## Screening crystals that contain tantalum for a target minimum direct gap

This section searches 14 crystals that contain tantalum for one with a minimum direct gap of 3.1 eV, within 0.1 eV, calculating one candidate at a time with r2SCAN in the unnamed code.

For each candidate, earlier calculations provide the formation energy:

| candidate | formation energy (eV/atom) |
|---|---|
| TaZn2N3 (C2/m) | -0.49 |
| NaCa2Ta3O10 (P4/mmm) | -3.07 |
| Na2TaAsO6 (R-3) | -2.21 |
| Ta3VO10 (Amm2) | -2.82 |
| LiTa2HO6 (R3) | -2.51 |
| LuTaO4 (Cmc2_1) | -3.42 |
| TaAlO4 (Pc) | -3.17 |
| Ta2NbPO10 (Pmm2) | -2.54 |
| RbLiTa2O6 (R32) | -2.79 |
| YTaO4 (Cmc2_1) | -3.48 |
| Ta3Al3N8 (Pm) | -1.19 |
| TaNbO5 (Cmmm) | -2.82 |
| TaNbAg2O6 (R-3) | -2.15 |
| Ca2TaAlO6 (Fm-3m) | -3.31 |

In earlier results for crystals that contain tantalum, those with a higher formation energy were mostly the ones with a smaller minimum direct gap. This is used to pick the next candidate.

The search begins with TaNbO5, which gives 1.8 eV. The next candidate, YTaO4, has a lower formation energy (-3.48 eV/atom), as the last result was too low. It gives 4.4 eV. From a linear estimate through the last two results, the target lies near a formation energy of -3.15 eV/atom. The closest remaining candidate is TaAlO4, at -3.17 eV/atom, which gives 3.9 eV. Since the result is too high, the next candidate has a higher formation energy. NaCa2Ta3O10, with -3.07 eV/atom, gives 3.1 eV. After four runs, NaCa2Ta3O10 gives 3.1 eV, which meets the target.